The search covers 15 chlorine-doped crystals. Target: a change in volume per atom of 2.6 %, within 0.3 %. Each candidate is calculated in turn, with PBEsol in the unnamed code.

Earlier calculations supply the distance to the site's neighbours for each candidate. The table below gives them.

```
candidate    crystal structure                                                                 defect  mean distance to neighbours (Å)
In2FeS4                 spinel                                             Cl-doped, cell of 28 atoms                             2.33
Th2SbIO2                  P4mm                                             Cl-doped, cell of 24 atoms                             3.34
SrGa2Te2Se2               Cccm                                             Cl-doped, cell of 28 atoms                             2.83
TiS                  NiAs type                                             Cl-doped, cell of 36 atoms                             2.50
Mg2ZnCdO4               P4/mmm                                             Cl-doped, cell of 32 atoms                             2.44
Ga2Se3                      Cc                                             Cl-doped, cell of 50 atoms                             2.53
Ni2SiO4                 spinel                                             Cl-doped, cell of 28 atoms                             2.14
BaTaAlPbO6               F-43m                                             Cl-doped, cell of 30 atoms                             2.51
HgTe                    P3_221  Cl-doped, +2.25% biaxial strain in the (0001) plane, cell of 24 atoms                             2.66
InN                   wurtzite                                             Cl-doped, cell of 36 atoms                             2.64
La2CuO4                 I4/mmm                                             Cl-doped, cell of 35 atoms                             2.66
MnCrO4                    Cmmm                                             Cl-doped, cell of 24 atoms                             2.20
MgZnO2                    R-3m                                             Cl-doped, cell of 28 atoms                             2.42
TaAlO4                    C2/m                                             Cl-doped, cell of 36 atoms                             2.47
MgSb2O6               P4_2/mnm                                             Cl-doped, cell of 36 atoms                             2.39
```

The choice is guided by earlier results for chlorine-doped crystals. There, a larger distance to the site's neighbours usually means a smaller change in volume per atom.

Cl-doped HgTe is calculated first. It gives 0.6 %. The result is too low. Next is Cl-doped TaAlO4, with a smaller distance to the site's neighbours (2.47 Å). It gives 2.8 %. The result matches 2.6 %. This crystal is the answer.